The task is to find, among 11 crystals that contain arsenic, one with a minimum direct gap of 2.21 eV within 0.07 eV. Each candidate is calculated in turn with HSE12s in VASP. All structures come from an earlier relaxation with r2SCAN, a different method.

For all candidates, the mean atomic mass is given below:

| candidate | structure | mean atomic mass (u) |
|---|---|---|
| Al3AsP2 | Imm2 | 36.30 |
| In4Cu2AsPSe4 | C222 | 84.01 |
| Ga3AsP2 | Imm2 | 57.67 |
| Ga4SbAs3 | Amm2 | 78.18 |
| In3AsP2 | Imm2 | 80.22 |
| Al4SbAs3 | Amm2 | 56.81 |
| ZnBeSn2As4 | I-4 | 76.44 |
| AlGaSbAs | R3m | 73.35 |
| Al4Cu2AsPSe4 | C222 | 54.73 |
| GaInAsN | Pmc2_1 | 68.37 |
| Ga2In2AsP3 | R3m | 67.12 |

For crystals that contain arsenic, earlier results suggest that a higher mean atomic mass mostly comes with a smaller minimum direct gap. The candidates are picked with this in mind.

The first candidate is AlGaSbAs, with a minimum direct gap of 0.23 eV. To bring the value up, Al3AsP2 is taken next, since its mean atomic mass is lower (36.30 u). The result is 2.25 eV. The search therefore ends here, after two runs, with the crystal that reaches 2.21 eV.